Among 8 films with (0001) faces, we looked for one with an ionisation energy of 5.347 eV, within 0.060 eV. The ionisation energy was calculated with WC in Quantum ESPRESSO, candidate by candidate. We did not relax the structures here. That had been done earlier with PBE. We started from earlier results. The table gives the band gap for each candidate.

```
candidate       crystal structure                     film  band gap (eV)
Lu2SO2(0001)                    –   12 Å, S at the surface          2.247
Si3N4(0001)                P6_3/m                    7.3 Å          1.847
Lu2O3(0001)                     –   12 Å, O at the surface          3.828
In2Rh4S9(0001)                  –   8 Å, In at the surface          0.970
Lu2SeO2(0001)                   –  12 Å, Se at the surface          0.995
HfC(0001)                P6_3/mmc                    7.0 Å          0.732
Rh2S3(0001)                     –   8 Å, Rh at the surface          0.187
Al2Rh4S9(0001)                  –   8 Å, Al at the surface          0.791
```

Among films with (0001) faces, a larger band gap had mostly gone with a higher ionisation energy in earlier results. We used this to choose.

We started with Lu2SeO2(0001). It gave 5.980 eV.

The result was above the target. We chose Rh2S3(0001), whose band gap was smaller at 0.187 eV. It gave 5.158 eV.

A straight line through the last two results put the target at a band gap of about 0.373 eV. Of the crystals left, HfC(0001) came nearest, with 0.732 eV. It gave 4.071 eV.

HfC(0001) moved the result away from the target, contrary to the rule. Other things besides band gap mattered. The search went on. We are below the target, so we move to In2Rh4S9(0001), with a larger band gap of 0.970 eV. Its result is 5.339 eV.

The crystal matched the target. We stopped here.